Among 10 crystals of space group Fm-3m, a crystal with a transverse speed of sound of 1.97 km/s, within 0.08 km/s, is sought. Calculations with MACE-MPA-0 in MACE 0.3.16 are carried out for one candidate after another.

The mean atomic mass of each candidate is already known and is listed below.

| candidate | mean atomic mass (u) |
|---|---|
| Ba2TiNbO6 | 51.14 |
| TaFe3 | 87.12 |
| KYSn2O6 | 46.14 |
| SrHf2PbO6 | 74.78 |
| Cs2WCl6 | 73.60 |
| Ba2ZrNbO6 | 55.48 |
| RuMo3 | 97.23 |
| Ba2HfNbO6 | 64.21 |
| WSeO6 | 44.85 |
| MgMoPb2O6 | 63.06 |

The choice was guided by earlier results for crystals of space group Fm-3m, in which the transverse speed of sound is mostly lower where the mean atomic mass is higher. The first candidate is Ba2ZrNbO6, and its transverse speed of sound comes out as 3.49 km/s. The last value lies above the target. Moving to a higher mean atomic mass, TaFe3 (87.12 u) is calculated, and 2.61 km/s is obtained. A crystal with a higher mean atomic mass is required, as the last value is too high. RuMo3, whose mean atomic mass is 97.23 u, yields 2.02 km/s. The target 1.97 km/s is thereby met, so this crystal was taken as the one looked for.